The question is which biaxial strain in the (001) plane gives FePd3 (Cu3Au type) a density of 11.13 g/cm³, within 0.01 g/cm³. It is answered by calculations with PBEsol, carried out in VASP. Calculations are available only at the following settings: -1.2, 0, +1.2 and +2.4 %.

The first run, at -1.2 %, gives 11.23 g/cm³.

Because stretching a crystal usually lowers its density, a value that is too high points the search towards 0 %, where the result is 11.13 g/cm³. That is close enough to 11.13 g/cm³, and no further runs are made. In total two runs were needed.